A search over the biaxial strain in the (001) plane for a target volume per atom in FeSb (Cmcm)

For FeSb (Cmcm), the task is to find the biaxial strain in the (001) plane at which the volume per atom comes to 17.78 Å³, give or take 0.02 Å³. The runs were done with PET-OMat-S in UPET. Keep in mind that we can only run the calculations at -0.5, 0, +0.5 and +1 %, so the answer has to be one of those settings.

Starting at 0 %, the value is 17.48 Å³.

The current result is too low, and stretching a crystal usually gives it more volume. Putting those two together, the next setting to try was +1 %. It gave 17.77 Å³. That is close enough to 17.78 Å³, so no further runs were needed.